The task is to pick from 9 crystals of space group P-62m the one whose density is 5.369 g/cm³, to within 0.100 g/cm³. Each candidate in turn is calculated with MACE-MPA-0, using MACE 0.3.16.

We already have the mean atomic mass for all candidates. The table lists it.

```
candidate    mean atomic mass (u)
Ge5C                        62.53
Ti3Co3Si2Pb                 64.86
TiGaP                       49.52
Ti3Co3Si2Ge                 49.91
Ti3Co3Si2Sn                 55.03
Hf3As2S3                    97.69
Zr3VRu3Si2                  76.00
InAg5                      109.03
Zr3HfCr2N6                  53.35
```

In crystals of space group P-62m, a higher mean atomic mass tends to come with a higher density. Earlier results show this, and it steers the next pick.

1. First comes Ti3Co3Si2Pb, with a result of 7.273 g/cm³.
2. The value is too high. Next comes TiGaP, whose mean atomic mass is lower, at 49.52 u. It gives 5.417 g/cm³.

So this crystal is the one. The search took two runs.